# Identifying a crystal with a prescribed maximum zone-centre phonon frequency without LO shift among crystals that contain strontium

Among 14 crystals that contain strontium, one with a maximum zone-centre phonon frequency without LO shift of 175.40 cm⁻¹ within 40.00 cm⁻¹ is sought. Candidates are calculated one after the other with rev-vdW-DF2 using CP2K.

Previous calculations have established the mean nearest-neighbour distance of each candidate. The table below presents these values.

<table>
<tr><th>candidate</th><th>structure</th><th>mean nearest-neighbour distance (Å)</th></tr>
<tr><td>SrAlGe</td><td>P-6m2</td><td>2.8135</td></tr>
<tr><td>SrP2C</td><td>R-3m</td><td>2.0154</td></tr>
<tr><td>SrZrO3</td><td>cubic perovskite</td><td>2.2572</td></tr>
<tr><td>SrN2</td><td>I4/mmm</td><td>1.6867</td></tr>
<tr><td>SrHfO3</td><td>cubic perovskite</td><td>2.2248</td></tr>
<tr><td>SrSnO3</td><td>cubic perovskite</td><td>2.2314</td></tr>
<tr><td>SrSnS3</td><td>R3m</td><td>2.8001</td></tr>
<tr><td>SrTiO3</td><td>cubic perovskite</td><td>2.1263</td></tr>
<tr><td>Sr2ZnP2</td><td>I4/mmm</td><td>2.5447</td></tr>
<tr><td>Rb2Sr2I3Cl3</td><td>Pmmm</td><td>3.1831</td></tr>
<tr><td>SrAl2Te4</td><td>I422</td><td>2.7732</td></tr>
<tr><td>SrAlGeH</td><td>P3m1</td><td>2.1361</td></tr>
<tr><td>SrSe</td><td>rock salt</td><td>3.1402</td></tr>
<tr><td>SrPbAsI</td><td>Pmm2</td><td>2.9686</td></tr>
</table>

Among crystals that contain strontium, a larger mean nearest-neighbour distance has generally been found to accompany a lower maximum zone-centre phonon frequency without LO shift in earlier results. The selection of candidates is guided accordingly.

The calculation for SrAlGe, taken first, gives 344.39 cm⁻¹. The result is above the target, which points to a crystal with a larger mean nearest-neighbour distance. For SrSe, with a mean nearest-neighbour distance of 3.1402 Å, the value obtained is 134.31 cm⁻¹. Since the result falls short of the target, the next candidate is chosen with a smaller mean nearest-neighbour distance. This is SrPbAsI, with a mean nearest-neighbour distance of 2.9686 Å, and its calculation yields 174.69 cm⁻¹. With this result, the crystal sought has been found, the target of 175.40 cm⁻¹ having been met after three runs.